Suppose we need the lattice parameter a of CdAu2Pt2Ge (P-6m2) to be 4.6135 Å, to within 0.0020 Å. At which pressure does that happen? Calculations with PET-OMat-S in UPET 0.3.1 can tell us. In this tutorial, the only settings we can run are 0, 1.5, 3 and 4.5 GPa.

As a first run, we take 0 GPa. This gives 4.6300 Å.

So far the value is too high. Since pressure usually shortens the lattice parameters, the next setting should lie on the side this points to, so we try 1.5 GPa. It gives 4.6142 Å. Here the result matches the target of 4.6135 Å within the tolerance, and the search ends.